Tuning the mean nearest-neighbour distance of Co3IrSi4 (R3) through the strain along [0001] under uniaxial stress

This search targets a mean nearest-neighbour distance of 2.341 Å (within 0.001 Å) for Co3IrSi4 (R3) by varying the strain along [0001] under uniaxial stress. All runs use PBE in VASP. Only the settings -1, 0, +1 and +2 % could be computed, so the answer has to be chosen from among them.

I begin at 0 %, where I find 2.345 Å.

At this point my result was too high. It is known that stretching a crystal usually moves its atoms apart, so the next setting I chose was −1 %, and it yielded 2.341 Å.

This matches the target of 2.341 Å within the tolerance, so I stopped the search after two runs.